Which of the crystals that contain tellurium has the volume per atom I need

The question is which of 8 crystals that contain tellurium has a volume per atom of 34.49 Å³, within 0.40 Å³. I calculated candidates one at a time using HSE06 in the unnamed code. Known mean atomic mass of the candidates:

```
candidate            mean atomic mass (u)
CuGeAsTe (R3m)                       84.7
HgCdTe2 (P3m1)                      142.1
MgTe (zinc blende)                   76.0
Mg2CdHg2Te5 (I-4m2)                 120.0
Li2Al3AgTe6 (P31m)                   80.7
TeO2 (P2_12_12_1)                    53.2
Pb2TeSe (Pmmn)                      155.2
Al3AgAs2Te2 (P-4m2)                  74.2
```

In earlier results for crystals that contain tellurium, the volume per atom is mostly larger when the mean atomic mass is higher. This trend guides the choice.

First candidate: HgCdTe2, with 35.37 Å³. Above the target, so I went to a lower mean atomic mass. CuGeAsTe (84.7 u) gives 24.62 Å³. To bring the value up I chose Mg2CdHg2Te5, with a higher mean atomic mass (120.0 u). It gives 34.69 Å³. The result for Mg2CdHg2Te5 is 34.69 Å³, close enough to 34.49 Å³. Done after three runs.